This section records a search for the pressure that brings the volume per atom of Al3Ni2 (P-3m1) to 13.284 Å³, with a tolerance of 0.030 Å³. All runs use PBEsol in the unnamed plane-wave code. Calculations are available only at the following settings: 0, 2, 4 and 6 GPa.

Starting at 0 GPa, the result is 13.486 Å³. Because pressure lowers the volume per atom, a value that is too high points the search towards 4 GPa, where the result is 13.133 Å³. A linear estimate based on the last two runs gives about 2.3 GPa. Taking the nearest available setting, 2 GPa, the result is 13.304 Å³. That is close enough to 13.284 Å³, and no further runs are made. In total three runs were needed.